The aim is to find, among 9 crystals that contain magnesium, a crystal whose band gap is 5.562 eV within 0.100 eV. We calculate one candidate after another, using mBJ in VASP. The crystal structures had been relaxed with PBE before these calculations.

The mean atomic mass needs no new calculation. The values for all candidates are these:

| candidate | structure | mean atomic mass (u) |
|---|---|---|
| MgS | rock salt | 28.18 |
| MgO | rock salt | 20.15 |
| Mg2ZnCdO4 | P4/mmm | 36.30 |
| Mg3ZnSeS3 | Amm2 | 39.18 |
| MgBeO2 | P3m1 | 16.33 |
| MgZnO2 | C2/c | 30.42 |
| MgSi2GeO6 | R3 | 24.91 |
| Mg2SiGeN4 | Pc | 25.67 |
| MgSnN2 | P3m1 | 42.76 |

Previous results for crystals that contain magnesium point to a simple trend, in which those with a higher mean atomic mass mostly have a smaller band gap. The choice of candidates follows this trend.

Our first choice is MgBeO2. Its band gap is 5.934 eV. To bring the result down, we choose MgSi2GeO6, whose mean atomic mass is higher at 24.91 u. The calculation gives 5.551 eV. Its value matches the target of 5.562 eV within the tolerance, so this is the crystal the search was meant to find.